**Searching among crystals that contain tantalum for a given formation energy**

We look for a formation energy of -0.24 eV/atom, within 0.03 eV/atom, among 11 crystals that contain tantalum. The candidates are calculated one after the other with PBEsol, run in GPAW 26.7.0. We start from values found in earlier calculations. The following table gives the volume per atom for each candidate.

\begin{tabular}{lrr}
\hline
candidate & structure & volume per atom (Å³) \\
\hline
HfTiTa4Nb4C10 & P2/m & 11.0 \\
TaVCo6 & P-6m2 & 11.1 \\
Ta3NbC4 & Pm-3m & 11.0 \\
TiTa3Zn2Si2 & Fmm2 & 15.1 \\
Ta6VSiC4 & P-6m2 & 12.8 \\
Ta2W3 & C2/m & 16.3 \\
TiTaZnSi & Fmmm & 14.8 \\
Ta2Nb2CN3 & I4/mmm & 10.6 \\
Ta3Nb4VC4 & P3m1 & 13.4 \\
TaNbSi4 & P2 & 14.4 \\
Ta2Ge2SnC & I-4m2 & 21.3 \\
\hline
\end{tabular}

In earlier results for crystals that contain tantalum, crystals with a larger volume per atom mostly show a higher formation energy. The choice of candidate follows this trend.

1. The search opens with TiTaZnSi, whose formation energy turns out to be -0.32 eV/atom.
2. We are below the target, so the next crystal should have a larger volume per atom. TiTa3Zn2Si2 fits, with 15.1 Å³, and gives -0.23 eV/atom.

We are now within the tolerance, so this is the crystal the search was meant to find.